For Al2GaIn3Se6 (single layer), the biaxial strain in its plane is changed until the mean nearest-neighbour distance comes to 2.5502 Å, within 0.0010 Å. Method: PET-MAD-S 1.6+D3(BJ). Program: UPET 0.3.1. Runs are available only at 0, +0.75, +1.5 and +2.25 %.

At 0 %, the first run gives 2.5431 Å.

Current value: too low. It is known that stretching a crystal usually moves its atoms apart. That points to +0.75 %, which gives 2.5508 Å.

That is close enough to 2.5502 Å. Search done after two runs.